# Picking a crystal from crystals of three elements by its Debye temperature

In this example we had 12 crystals of three elements and wanted to find one with a Debye temperature of 108 K, within 20 K. We calculated the Debye temperature with CHGNet 0.3.0 in the chgnet package, one candidate at a time. For each candidate, the volume per atom was available from earlier calculations, and we gathered these values into the table below.

```
candidate,volume per atom (Å³)
W3MoO12 (Im-3m),14.38
Bi2TeO2 (I4/mmm),20.97
InCuTe2 (I-42d),31.18
CsGeBr3 (cubic perovskite),35.12
SrNbO3 (cubic perovskite),13.66
ZrGeO4 (P2/c),12.71
CsGeCl3 (cubic perovskite),30.70
Lu2Si2O7 (C2/m),12.70
BaIrO3 (cubic perovskite),13.63
Re2MoO9 (Cmmm),15.10
MgRh2O4 (spinel),11.60
SnSO (P2_13),16.20
```

We used a trend seen in earlier results for crystals of three elements: those with a larger volume per atom mostly had a lower Debye temperature. This guided which candidate we picked.

1. We started with MgRh2O4. Its Debye temperature was 327 K.
2. Too high. We moved to a crystal with a larger volume per atom and chose Bi2TeO2, at 20.97 Å³. Its result was 114 K.

That was close enough, and we had found the crystal we were after.